Sr2ZrHfO6 (I4/m): finding the biaxial strain in the (110) plane that gives the wanted band gap

Here we look for a biaxial strain in the (110) plane that brings the band gap of Sr2ZrHfO6 (I4/m) to 4.00 eV. The tolerance is 0.01 eV. The runs use PBE in CP2K 2026.2. Before these calculations, the structures had been relaxed with PBEsol. The calculations can be done at -3, -1.5, 0, +1.5 and +3 %. No other settings are available.

Our first setting is 0 %. It gives 3.95 eV. Too low. We do not yet know which way the setting should move. A second run at -3 % gives 4.00 eV. This is close enough to the target of 4.00 eV, and we stop after two runs.